### Strain along [001] under uniaxial stress as a handle on the uniaxial stress of TiPd (Pmma)

The goal is a uniaxial stress of −0.932 GPa, within 0.200 GPa, for TiPd (Pmma). The setting to adjust is the strain along [001] under uniaxial stress, and each run uses HSE06 in the unnamed plane-wave code. Keep in mind that calculations are possible at -1, -0.5, +0.5 and +1 % only.

The first run, at −1 %, gives −1.853 GPa.
So far the result is too low, and it is known that more stretching needs more tensile stress. The search therefore continues with +0.5 % and obtains 0.934 GPa.
A straight line through the last two runs reaches the target at about −0.50 %. The nearest available setting is −0.5 %, which gives −0.924 GPa.
This result lies within the tolerance, and the search ends here.